Screening crystals of space group I-4m2 by maximum atomic spin moment

The task is to find, among 10 crystals of space group I-4m2, one with a maximum atomic spin moment of 2.42 μB ± 0.10 μB. Candidates are calculated one by one with PBEsol in GPAW 26.7.0.

Earlier calculations provide the volume per atom of every candidate. The table shows them.

| candidate | volume per atom (Å³) |
|---|---|
| HfVO4 | 12.4 |
| KMnAgS2 | 21.8 |
| SrMnAuAs2 | 21.0 |
| ZrMnC | 13.2 |
| KLiMnS2 | 20.9 |
| BaNbMnSb2 | 25.5 |
| RbMn2AsSe | 27.0 |
| RbMnCuS2 | 20.2 |
| LaMnRuSi2 | 17.1 |
| AlCoNiRh | 12.0 |

For crystals of space group I-4m2, earlier results link volume per atom and maximum atomic spin moment. A larger volume per atom usually comes with a larger maximum atomic spin moment. The next candidate is chosen on this basis.

The search starts with RbMnCuS2, whose maximum atomic spin moment is 3.61 μB. The result is above the target, so a crystal with a smaller volume per atom comes next. This is ZrMnC, with 13.2 Å³. Its result is 2.06 μB. The result lies below the target. Next is LaMnRuSi2, with a larger volume per atom of 17.1 Å³. It gives 2.44 μB. Its value meets the target of 2.42 μB. This is the crystal that was looked for.